The mean nearest-neighbour distance of crystals that contain titanium and a search for a target value

Among 12 crystals that contain titanium, I look for one with a mean nearest-neighbour distance of 2.18 Å, allowing 0.03 Å either way. Each candidate is calculated separately with MACE-MPA-0+D3(BJ) in MACE 0.3.16.

For every candidate I already know the mean atomic mass, as the following table shows.

```
candidate,structure,mean atomic mass (u)
TiSi3O8,P2/m,21.7
TiSnO4,Cmmm,38.4
Ba2SrTi3O9,Amm2,43.3
HfTi3O8,C222,37.5
ZrTi3Ni4Ge4,P-43m,63.3
KBaTiNbO6,F-43m,41.3
ZrHf2TiS8,C2/m,62.7
Ti3Pt3Si2Ge,P-6,95.3
TiO2,P6_422,26.6
SrCaTi2O6,I-42m,31.9
BaTiO3,P4mm,46.6
TiVO4,Pmn2_1,27.1
```

For crystals that contain titanium, earlier results suggest that the mean nearest-neighbour distance is mostly larger where the mean atomic mass is higher. I let this guide the search.

My first calculation is for ZrTi3Ni4Ge4, and it gives 2.43 Å.

The result lies above the target. Next I take KBaTiNbO6, with a lower mean atomic mass of 41.3 u, and obtain 2.17 Å.

With 2.17 Å, KBaTiNbO6 meets the target of 2.18 Å, and the search ends after two runs.